**Selecting from films that contain zinc by electron affinity**

Calculations with PBEsol in GPAW with local orbitals, done for one candidate at a time, are used to find which of 12 films that contain zinc has an electron affinity of 2.948 eV, within 0.050 eV. The table below lists the band gap of each candidate, taken from earlier calculations.

| candidate | crystal structure | film | band gap (eV) |
|---|---|---|---|
| Zn5Te2S3(110) | – | 10 Å, Te at the surface | 1.36 |
| Zn2Cd3S5(010) | Cm | 5.9 Å | 1.99 |
| Na3Li2Zn5Sb5(100) | – | 11 Å, Li at the surface | 0.15 |
| Zn2Si2Sb2AsP(11-20) | – | 8 Å, P at the surface | 0.40 |
| Zn3SeS2(11-20) | P3m1 | 7.7 Å | 2.29 |
| Mg3ZnSnO5(100) | – | 9 Å, Sn at the surface | 0.69 |
| ZnS(11-20) | wurtzite | 3.8 Å | 3.37 |
| Zn2Si2BiSb2As(11-20) | – | 8 Å, Bi at the surface | 0.16 |
| ZnCdTeSe(11-20) | P3m1 | 6.4 Å | 1.87 |
| Mg2Zn3Te5(100) | Imm2 | 8.8 Å | 2.12 |
| ZnO(10-10) | wurtzite | 8.4 Å | 1.02 |
| Zn2AsI(11-20) | P3m1 | 6.2 Å | 1.79 |

Among films that contain zinc, a larger band gap has mostly gone with a smaller electron affinity in earlier results, and the search uses this as a guide.

Starting with Zn2AsI(11-20), the calculation gives 3.533 eV. With the value above the target, Zn3SeS2(11-20) is tried next for its larger band gap of 2.29 eV. The result is 3.670 eV. Contrary to the rule of thumb, the result for Zn3SeS2(11-20) is further from the target. The band gap alone does not settle the matter, and the search proceeds. For ZnS(11-20), chosen for its larger band gap of 3.37 eV after a result that was too high, the calculation gives 2.977 eV. This is the crystal that was looked for, and the search ends here.